**Search over biaxial strain in the (0001) plane for a target minimum direct gap of Zn3Cd2Se2S3 (R3m)**

The target was a minimum direct gap of 1.016 eV for Zn3Cd2Se2S3 (R3m), with a tolerance of 0.004 eV, and the setting to find was the biaxial strain in the (0001) plane. All runs used LDA in VASP. The calculations could only be run at -1.6, -0.8, 0, +0.8 and +1.6 %.

My first run was at +0.8 %. It gave 1.057 eV. The value was above the target, but a single run gave no direction, so I tried -0.8 % as well. That gave 1.015 eV. Since that was close enough to 1.016 eV, no further runs were needed. If one interpolates between the runs, 1.016 eV exactly would fall at about -0.762 %.